Search among 13 crystals of three elements for an effective hole mass of 0.98 mₑ, tolerance 0.05 mₑ. Method: rVV10 in VASP, one candidate per run.

From earlier calculations, the band gap of every candidate is known. It is listed below.

```
candidate  structure  band gap (eV)
MgBe3C8         Immm            2.0
ZrSn3S8        P-3m1            0.9
MnZnCl4         C2/m            1.6
ZnPbTe2         P3m1            0.3
GeSn3I8         R-3m            1.6
Sc4Te5Se          Cm            0.4
AlIn3P4           Cm            0.7
MgSn3O4         Amm2            1.0
WMoTe4          C2/m            0.7
MoTeS             Cm            0.7
Ge4Se3S          R3m            0.4
Zn2Al2Se5      P-3m1            0.4
Sc4GeTe7       P-3m1            0.5
```

Earlier results on crystals of three elements are used here. In that group, the effective hole mass is mostly larger where the band gap is larger.

First candidate: ZrSn3S8. Its effective hole mass is 0.69 mₑ.

The value falls short. A crystal with a larger band gap should help. MgSn3O4, at 1.0 eV, gives 0.98 mₑ.

This is the crystal in question, and the search is done.